For AlIn3N4 (Pm), the aim is a minimum direct gap of 0.57 eV, within 0.01 eV. The question is what strain along [010] under uniaxial stress gets there, and r2SCAN calculations in VASP answer it. The structures themselves come from an earlier relaxation with PBE. Not every setting is open to calculation. Runs can be carried out at -2.25, -1.5, -0.75 and 0 % only.

At 0 %, the starting point, the result is 0.66 eV. With the first run at a limit of the range and its value too high, the remaining candidates all lie on one side. Trying −0.75 % next gives 0.63 eV. Drawing a straight line through the last two results points to roughly −2.25 %. The closest setting on offer, −2.25 %, yields 0.57 eV. Close enough: the search is complete.

All the runs mentioned so far appear in the table below, listed in the order in which they were made.

```
strain (%)  minimum direct gap (eV)
0                              0.66
−0.75                          0.63
−2.25                          0.57
```